Adjusting pressure to reach a target lattice parameter a in AlGaB2N4 (P3m1)

A series of PBE+D3(BJ) calculations in VASP was undertaken to establish the pressure at which the lattice parameter a of AlGaB2N4 (P3m1) lies within 0.0010 Å of 2.5859 Å. Only the settings 0, 2, 4 and 8 GPa are open to calculation in the present work.

The initial run was made at 0 GPa and produced 2.6116 Å. The value obtained so far is too high. Since pressure usually shortens the lattice parameters, the next run was made at 4 GPa, which gives 2.5976 Å. A linear estimate from the last two results places the target at about 7.3 GPa. The run was made at 8 GPa, the closest setting available, and yielded 2.5855 Å. This lies within the tolerance of the target, and the search is concluded after three runs.